Share of Pt replaced by Pd required for a given lattice parameter a of CrPt3 (Cu3Au type)

The share of Pt replaced by Pd is sought at which CrPt3 (Cu3Au type) has a lattice parameter a of 3.8505 Å, with a tolerance of 0.0010 Å. Calculations with PBEsol in the unnamed plane-wave code decide the question. The set of permitted settings is restricted to 0, 33.3, 50, 83.3 and 100 %.

A first calculation at 0 % returns 3.8619 Å. With 50 %, the next run gives 3.8455 Å. This setting was chosen because the first run, made at the outermost available setting, gave a value above the target, which leaves settings on one side only. The linear estimate based on the last two runs is 35 %. At 33.3 %, the nearest setting available, the result is 3.8507 Å. The tolerance is met, and no further runs are needed. The search took three runs.

The table gives every run in order of execution.

```
share replaced (%)   a (Å)
0                   3.8619
50                  3.8455
33.3                3.8507
```